For 10 crystals of space group Amm2, the question is which one has a minimum direct gap of 2.810 eV, give or take 0.090 eV. The minimum direct gap of each candidate is calculated in turn with LDA in CP2K. All structures were first relaxed with rVV10, and these relaxed structures were used here. For each candidate, the table gives the mean atomic mass, which is known beforehand.

| candidate | mean atomic mass (u) |
|---|---|
| Ge2SeS | 64.1 |
| AlGaBN3 | 24.9 |
| Pb2SeS | 131.4 |
| GaInBN3 | 39.6 |
| AlB2N3 | 15.1 |
| AlBN2 | 16.5 |
| AlB3N4 | 14.4 |
| AlB3P4 | 22.9 |
| ScB3N4 | 16.7 |
| Sn2SeS | 87.1 |

The choice of candidates follows a pattern seen in earlier results for crystals of space group Amm2: a higher mean atomic mass mostly comes with a smaller minimum direct gap.

Starting with Sn2SeS, the calculation gives 0.378 eV.

With the result too low, AlB3N4 follows, having a lower mean atomic mass of 14.4 u. It gives 2.732 eV.

Here the search is complete. This is the crystal that matches 2.810 eV.